**Search among films with (100) faces for a prescribed ionisation energy**

Which of 14 films with (100) faces has an ionisation energy of 5.51 eV within 0.10 eV? To answer this, the ionisation energy was calculated candidate by candidate using r2SCAN in the unnamed plane-wave code. For each candidate, the band gap is available from earlier calculations and is given in the following table.

```
candidate        crystal structure             film  band gap (eV)
ThSO(100)                   P4/nmm            5.9 Å            2.9
LaTaSiGeO8(100)              I-4m2            3.5 Å            2.4
ZrGeO4(100)                   C2/m           16.9 Å            4.1
Ag2HgGeSe4(100)              I-42m           11.8 Å            1.0
Sc3Al2N5(100)                 C2/m           10.4 Å            1.4
CaZnBiF(100)                P4/nmm            8.4 Å            0.4
Mg5Zn2O7(100)                 C2/m            9.4 Å            2.6
SiGe2Sn(100)                Pmn2_1  6.2 Å, H-capped            1.6
Ag2GeO3(100)                  Pmmn            6.1 Å            0.5
Cu2GeS3(100)                  Imm2            9.4 Å            0.4
Sr2ZnAsP(100)               Cmc2_1            8.4 Å            0.9
LaBiTeO2(100)                 I4mm            8.1 Å            1.8
SrTiO3(100)                 I4/mcm            5.5 Å            3.5
Si5C(100)                    I-4m2  7.1 Å, H-capped            0.4
```

Within films with (100) faces, earlier results link a larger band gap to a higher ionisation energy in most cases. The candidates were chosen on this basis.

The first candidate is Sr2ZnAsP(100), with an ionisation energy of 3.23 eV. To raise the result, a candidate with a larger band gap was selected: ThSO(100), with 2.9 eV. It gives 5.54 eV. This crystal meets the criterion, and the search stops here.